The aim is to find the biaxial strain in the (001) plane at which Li4CoCuO4 (P2/m) has a mean nearest-neighbour distance of 1.989 Å within 0.001 Å, using MACE-MPA-0 calculations in MACE. Runs are available only at -1, -0.5, 0, +0.5 and +1 %.

The search starts at 0 %, where the value is 2.001 Å. The current value is too high, and stretching a crystal usually moves its atoms apart. This points to -1 % as the next setting. It gives 1.989 Å. This meets the target of 1.989 Å within the allowed deviation. No further runs are needed.